### Finding the biaxial strain in its plane that gives ZrTeSe (single layer) the wanted mean nearest-neighbour distance

The aim of this search is the biaxial strain in its plane that brings the mean nearest-neighbour distance of ZrTeSe (single layer) to 2.768 Å within 0.001 Å. All runs use MS2 in GPAW 26.7.0. For this question I am limited to the settings -2, -1, 0, +1 and +2 %, and I cannot place runs between them.

At −2 % I get 2.740 Å. The value so far was too low. Since stretching a crystal usually moves its atoms apart, I moved to 0 %, on the side this points to, and obtained 2.753 Å.

Drawing a straight line through the last two results, I estimate the target at roughly +2.3 %. I ran the closest available setting, +2 %, and got 2.767 Å. That is close enough to the target of 2.768 Å, and the search ends here.